This study searches 9 crystals of three elements for a mean nearest-neighbour distance of 2.72 Å within 0.03 Å. Each candidate is evaluated in turn with PET-OMat-S as implemented in UPET. Each candidate is listed below together with its mean atomic mass, which is known beforehand.

```
candidate  structure  mean atomic mass (u)
BaMg2Sb2       P-3m1                 85.89
GaIn3Sb4          Cm                112.65
ZnNi3O4        Pm-3n                 38.18
Nb2Al3Cu    P6_3/mmc                 55.05
KNaCl2          R-3m                 33.25
Zr3Hf2Al         R32                109.61
CoNiSi2       P2_1/m                 43.45
Li2NiCl4        Cmmm                 30.62
Al5RhW2       P4/mmm                 75.69
```

In the case of crystals of three elements, earlier work shows that a higher mean atomic mass is largely associated with a larger mean nearest-neighbour distance, and the search is steered accordingly.

We begin with CoNiSi2, for which the mean nearest-neighbour distance is 2.28 Å. The result is below the target, so BaMg2Sb2, with a higher mean atomic mass of 85.89 u, is calculated next and gives 3.04 Å. A straight line through the last two results places the target at a mean atomic mass of about 68.02 u. Of the remaining candidates, Al5RhW2 (75.69 u) comes closest and gives 2.70 Å. The result agrees with 2.72 Å within the tolerance, so this crystal is the one sought.